Calculations with SOGGA11 in VASP are run on one candidate at a time to find which of 16 crystals that contain germanium has a mean nearest-neighbour distance of 2.5122 Å, within 0.0100 Å. The table below gives the mean atomic mass of each candidate, which was already known before the search began.

<table>
<tr><th>candidate</th><th>structure</th><th>mean atomic mass (u)</th></tr>
<tr><td>SiGe4Sn3</td><td>P-43m</td><td>84</td></tr>
<tr><td>Si2Ge</td><td>I4_1/amd</td><td>43</td></tr>
<tr><td>V2GeC</td><td>P6_3/mmc</td><td>47</td></tr>
<tr><td>ZnGeAs2</td><td>I-42d</td><td>72</td></tr>
<tr><td>Be2GeSnP4</td><td>I-4</td><td>42</td></tr>
<tr><td>SiGe</td><td>zinc blende</td><td>50</td></tr>
<tr><td>Co2Si3Ge</td><td>Pn-3m</td><td>46</td></tr>
<tr><td>GeO2</td><td>rutile</td><td>35</td></tr>
<tr><td>Co2SiGe3</td><td>Pn-3m</td><td>61</td></tr>
<tr><td>Zn2GeSnAs4</td><td>I-4</td><td>78</td></tr>
<tr><td>Cu2GeSnP4</td><td>I-4</td><td>55</td></tr>
<tr><td>GeS2</td><td>rutile</td><td>46</td></tr>
<tr><td>Mg2GeSnP4</td><td>I-4</td><td>45</td></tr>
<tr><td>ZnCu2GeSe2S2</td><td>Fmm2</td><td>61</td></tr>
<tr><td>SiGe2Sn</td><td>P-4m2</td><td>73</td></tr>
<tr><td>GeSn</td><td>zinc blende</td><td>96</td></tr>
</table>

The choice of candidates followed a trend seen in earlier results for crystals that contain germanium, where a higher mean atomic mass mostly comes with a larger mean nearest-neighbour distance. The search starts with Mg2GeSnP4, whose mean nearest-neighbour distance comes out at 2.4070 Å. That result is too low, so the next candidate is a crystal with a higher mean atomic mass: Cu2GeSnP4, whose mean atomic mass is 55 u. It gives 2.3176 Å. Contrary to the rule of thumb, Cu2GeSnP4 took the value further from the target. The mean atomic mass evidently does not decide the outcome by itself, and the search goes on. Being below the target, this calls for a higher mean atomic mass. The next candidate is therefore SiGe2Sn, whose mean atomic mass of 73 u leads to 2.4777 Å. From a straight line through the previous two points, the target should correspond to a mean atomic mass of about 77 u. The candidate nearest to this is Zn2GeSnAs4, with 78 u, which gives 2.4721 Å. With Zn2GeSnAs4, the result moved the wrong way despite the rule of thumb, so other factors besides the mean atomic mass play a part. The search is continued. To bring the value up, the search turns to SiGe4Sn3, which has a higher mean atomic mass of 84 u. Its result is 2.5097 Å. This crystal is therefore the one the search was looking for, found after five runs.